Which of 11 crystals of space group R-3m has a mean nearest-neighbour distance of 2.7565 Å, within 0.0500 Å? To find out, we run PET-OMat-S calculations in UPET 0.3.1, one candidate per run. For every candidate, we already know the mean atomic mass, listed here:

```
candidate   mean atomic mass (u)
PdPtSi4                       69
ScTlTe2                      126
GaIn4Sb4As                   109
Li2BrCl                       32
LiHF2                         11
Y4MgScRh2                     79
Fe6GeAs                       60
CaCo4O8                       31
InAgSeS                       83
NbCr4C5                       36
ZrTiC2                        41
```

Because earlier results for crystals of space group R-3m show a higher mean atomic mass mostly paired with a larger mean nearest-neighbour distance, the mean atomic mass guides which candidate to try.

Starting with GaIn4Sb4As, we get a mean nearest-neighbour distance of 2.9430 Å. The result exceeds the target, and the search turns to a lower mean atomic mass. The choice is InAgSeS, at 83 u, which yields 2.7608 Å. So this is the crystal we were looking for.